At which strain along [001] under uniaxial stress does the transverse strain of VNiCu (Imm2) reach -0.818 %, within 0.080 %? We answer this with LDA calculations in the unnamed plane-wave code. Our choice is restricted to -3, -1.5, +1.5 and +3 %, because these are the only settings at which a run can be done.

Our first calculation is at -1.5 %. It gives 0.417 %. At this point the value is too high. Recall that a crystal that is stretched in one direction usually shrinks across it. Following this, we move to +3 %, which gives -0.851 %. That is within the tolerance, and the search ends here. To hit -0.818 % exactly, interpolation between the runs suggests about +2.88 %.